Setting the pressure of ZnSnO3 (R3c) by adjusting the biaxial strain in the plane normal to [001]

This page records a search for the biaxial strain in the plane normal to [001] at which the pressure of ZnSnO3 (R3c) comes to 2.60 GPa, with a tolerance of 0.60 GPa. All runs use PBEsol in the unnamed code. The runs are restricted to -2.28, -1.99, -1.06, +1.46 and +2.82 %. No other settings can be used.

The first run, at -1.99 %, gives 4.72 GPa. So far the result is too high, and we know that stretching a crystal lowers the pressure in it. That points to -1.06 % as the next setting. It gives 2.48 GPa. The result lies within the tolerance, which ends the search after two runs.